This section seeks the biaxial strain in the (001) plane for which Ca3PbF8 (Cmmm) attains a band gap of 6.366 eV, allowing a deviation of 0.010 eV. The band gap is calculated with HSE06@PBE using GPAW 26.7.0. Structural relaxation had been carried out beforehand with PBE, and the resulting structures were used without further change. Runs were possible at -3, -1.5, 0, +1.5 and +3 % only, and the discussion below is confined to these settings.

As a starting point, the calculation at 0 % gives 6.454 eV. The value lies above the target. To establish the direction of the dependence, the calculation is repeated at -3 %, where the result is 6.524 eV. From the last two runs, a linear estimate gives about +3.8 %. Of the available settings, +3 % lies closest, and it yields 6.272 eV.

As the target is enclosed by the results at 0 % and +3 %, the search continues at +1.5 %, which lies within this interval, and gives 6.367 eV. With this result, the target of 6.366 eV is met within the tolerance, and the search concludes after four runs. Between the runs, interpolation gives about +1.52 % as the setting at which the value would be exactly 6.366 eV.